**Strain along a shortest lattice vector under uniaxial stress as a control on the density of states near the Fermi level of ReWSeS3 (single layer)**

At which strain along a shortest lattice vector under uniaxial stress would the density of states near the Fermi level of ReWSeS3 (single layer) come to 0.47 states/eV per atom, within 0.01 states/eV per atom? We answered this with r2SCAN runs in VASP 6.6.1. The search was limited to the settings for which runs were possible, namely -2, -1, 0, +1 and +2 %.

We started at 0 %, which gave 0.49 states/eV per atom. As the value was too high and the direction unclear, we made a second run at +1 %. The result was 0.52 states/eV per atom. A linear estimate from the last two runs put the target near -0.7 %, so we ran at -1 %, the closest setting available. It gave 0.47 states/eV per atom. This met the target of 0.47 states/eV per atom within the tolerance after three runs in total.